For FeC5O5 (C2/c), I look for the pressure at which the lattice parameter b comes to 6.481 Å, within 0.010 Å, using rVV10 in the unnamed plane-wave code. The available runs cover 0, 0.5, 1 and 1.5 GPa, with nothing in between.

Starting at 1 GPa, I get a value of 6.530 Å. The value so far is too high. Since pressure usually shortens the lattice parameters, I move to 1.5 GPa, which gives 6.481 Å. It falls within the tolerance, which ends the search after two runs.